Using PBEsol in GPAW 26.7.0, we determine at which strain along the line at right angles to a shortest lattice vector under uniaxial stress the band gap of CdSn3O4 (single layer) comes to 1.73 eV, within 0.01 eV. Keep in mind that runs exist only for -2, -1, 0, +1 and +2 %, so the answer must be one of these settings.

Run one is made at 0 %. It gives 1.75 eV. Too high so far. A second point is needed to see the direction, and the run at +2 % gives 1.79 eV. A straight line through the last two runs reaches the target at about −1.0 %. The nearest available setting is −1 %, which gives 1.70 eV. Between −1 % and 0 %, two adjacent settings, the computed value passes 1.73 eV, but neither result is within the tolerance. 0 % is the closer one, with 1.75 eV. Interpolating linearly, the target would be reached at about −0.4 %.